### Finding the biaxial strain in the (001) plane that gives In8As5P3 (Pm) the wanted strain normal to the plane

We want the biaxial strain in the (001) plane that brings the strain normal to the plane of In8As5P3 (Pm) to 0.884 %, allowing 0.200 % either way. Calculations with GFN1-xTB in tblite 0.8.0 settle this. The settings we can compute are limited to -2, -1, +1 and +2 %.

Our first run is at −2 % and gives 1.836 %.

The value so far is too high. Since a crystal that is stretched in a plane usually gets thinner across it, the next setting to try is −1 %, which gave 0.931 %. This meets the target of 0.884 % within the tolerance, so no further runs are needed.